The question was which thickness of a film with (11-20) faces brings the band gap of ZnHgSeS (P3m1) to 2.2 eV, give or take 0.1 eV. I answered it with PBEsol runs in CP2K. The calculations can only be done at 4, 6.1, 8.1 and 10.1 Å, so those are the values to pick from.

I started at 6.1 Å. That gave 1.7 eV.

That was below the target, and one run can't show the direction. A second run at 4 Å gave 2.2 eV. This lies within the tolerance of the target. The search took two runs.